Among 9 crystals of three elements, the search looks for one with a band gap of 2.51 eV (within 0.10 eV). Each candidate is calculated separately with HSE06 in the unnamed plane-wave code. All crystal structures in this set come from an earlier relaxation with PBEsol.

Below, the candidates are listed with their mean atomic mass, which did not need to be calculated for the search.

```
candidate                  mean atomic mass (u)
Lu2BiN (P4/nmm)                             143
In5Sb2P3 (I-4m2)                             91
LiVF3 (P6_3/mmc)                             23
AuBiS2 (P-6m2)                              118
NaGeI3 (cubic perovskite)                    95
W3MoO12 (Pmm2)                               52
MgZnO2 (Pmn2_1)                              30
Ti3InN (Pm-3m)                               54
Zn2GeO3 (P3m1)                               42
```

Among crystals of three elements, earlier results suggest that the band gap mostly falls as the mean atomic mass rises. The search uses this to choose the next candidate.

Zn2GeO3 is calculated first, with a result of 1.08 eV. That is below the target. The next candidate therefore has a lower mean atomic mass: LiVF3, at 23 u, which gives 2.53 eV. This crystal fits the search, and no further candidates are needed.